This study seeks the biaxial strain in the (001) plane that brings the band gap of Pb2P2O7 (P2_1/c) to 5.185 eV, within 0.007 eV, by means of HSE06@PBE calculations with GPAW 26.7.0. Prior to these calculations, all structures had been relaxed using PBEsol. The set of settings at which runs were possible comprises 0, +1.5, +3 and +4.5 % and no others.

The first run, at 0 %, gives 5.052 eV. A result that is too low at the outermost setting leaves only one direction open. The subsequent run therefore used +3 %, for which the value was 5.189 eV. The value thus meets the target of 5.185 eV within the stated tolerance, and the search ends here after two runs. An interpolation between the calculated points places exactly 5.185 eV at about +2.91 %.